Ta5NbC6 (P-6): the pressure needed for a wanted volume per atom

Using PBE in Quantum ESPRESSO, I look for the pressure at which Ta5NbC6 (P-6) reaches a volume per atom of 12.17 Å³, within 0.01 Å³. Available settings: 0, 1.5, 3 and 6 GPa. Calculations at other settings are not possible.

Starting at 0 GPa, I get 12.24 Å³. My current result is too high, and pressure lowers the volume per atom. I therefore chose 1.5 GPa and obtained 12.17 Å³. This result lies within the tolerance of the target, and I stop after two runs.